### Screening of crystals of space group C2 for a prescribed mean nearest-neighbour distance

The question is which of 10 crystals of space group C2 has a mean nearest-neighbour distance equal to 2.2127 Å to within 0.0200 Å. Candidates are calculated one after another with PBE, using GPAW.

The following table gives the mean atomic mass of every candidate, which is available in advance.

```
candidate	mean atomic mass (u)
Ge6Te3Se2S	84.0
K2FeCoSe4	63.6
Pb6Te3Se2S	151.3
SiSn3S8	53.4
ScTaAlGaSi2	63.1
Cd4CuAuSn4	118.5
MgScZr6Si8	52.6
Si2TeS3	46.7
Sn6Te3Se2S	107.1
W2MoSi3Ge3	85.1
```

Among crystals of space group C2, a higher mean atomic mass has mostly gone with a larger mean nearest-neighbour distance in earlier results. The next candidate is chosen on this basis. Run 1, Sn6Te3Se2S: 2.9093 Å. Above target. Selecting a lower mean atomic mass: Si2TeS3, mean atomic mass 46.7 u, result 2.2251 Å. This is the crystal that was looked for. No further candidates are examined.